Exercise: at which biaxial strain in the (001) plane does the band gap of MgZnAl4O8 (Cm) reach 3.37 eV, within 0.01 eV? We answer this with calculations using PBE+D3 in CP2K. Before these calculations, the structures had been relaxed with r2SCAN. A calculation is possible at -1.5, -0.75, 0, +0.75 and +1.5 %, but at no other setting.

The first run is at 0 %. It gives 3.44 eV. We are too high, but one run cannot show the way. The next run is at +0.75 %. It gives 3.41 eV.

By a linear estimate, the target is reached at about +1.75 %. We take +1.5 %, the nearest setting. The run gives 3.37 eV. This is within the tolerance, so the search ends.